The aim is to determine at which pressure the density of NbN (WC type) reaches 8.35 g/cm³, within 0.01 g/cm³. This is addressed with calculations at the PBE level in CP2K. Calculations are available only at 0, 2.5, 5 and 10 GPa.

Initially, a run is made at 0 GPa. It returns 8.11 g/cm³.

So far the result is too low. It is known that pressure raises the density. The search therefore moves to 5 GPa, and the result there is 8.24 g/cm³.

The last two results, joined by a straight line, point to about 9.2 GPa. The nearest available setting is used, at 10 GPa, and gives 8.36 g/cm³.

This lies within the tolerance, and no further runs are required.